Aim: find which of 13 crystals that contain phosphorus has a Young's modulus of 35.83 GPa, within 4.00 GPa. The Young's modulus is calculated with SevenNet-0 in SevenNet 0.13.0, one candidate at a time.

For each candidate, earlier calculations provide the volume per atom. These values are listed below.

```
candidate      structure  volume per atom (Å³)
MgCd2Cu3P4         P-42m                  18.6
GaIn3As2P2          Fmm2                  26.3
TaWMoP3             P3m1                  15.0
In8As5P3              Pm                  28.2
In6Sb2AsP3          P31m                  30.2
Ga3InSb2AsP           Cm                  27.4
Ga3In3Sb3AsP2         Pm                  28.6
Ga3SbAsP            Imm2                  24.4
Y3InP2N2          P4/mmm                  19.2
Al4AsP3            Pm-3m                  16.9
GaBP2              P-4m2                  15.7
AlGa2P3             P3m1                  20.9
Al3GaIn2P5N         P31m                  20.4
```

The choice uses a trend seen before in crystals that contain phosphorus. Crystals of this kind with a larger volume per atom mostly have a lower Young's modulus. Run 1 is for AlGa2P3. It gives 75.97 GPa. The last result is too high, so the search moves to a larger volume per atom. GaIn3As2P2 (26.3 Å³) gives 60.60 GPa. This is too high. The next choice is Ga3In3Sb3AsP2, whose volume per atom is larger, at 28.6 Å³. It gives 45.46 GPa. A linear estimate places the target near a volume per atom of 30.1 Å³. The next candidate is In6Sb2AsP3 (30.2 Å³), the closest of those remaining, with a result of 37.83 GPa. The result is within the tolerance. This crystal is the answer. The search took four runs.